# MoP2 (C2/m): the share of P replaced by As needed for a wanted mean nearest-neighbour distance

I search for the share of P replaced by As that brings the mean nearest-neighbour distance of MoP2 (C2/m) to 2.5453 Å ± 0.0080 Å, calculating with PET-MAD-S 1.6 in UPET 0.3.1. Available settings: 0, 25, 50, 75 and 100 %. Calculations at other settings are not possible.

Starting at 0 %, I get 2.3996 Å. My first run used the setting at one end of the range, and its result came out too low. That leaves only settings on one side, so I ran 50 % next, which gives 2.4758 Å.

A straight line through the last two runs reaches the target at about 96 %. The nearest available setting is 100 %, which gives 2.5504 Å. It matches the target of 2.5453 Å within the tolerance. Search complete.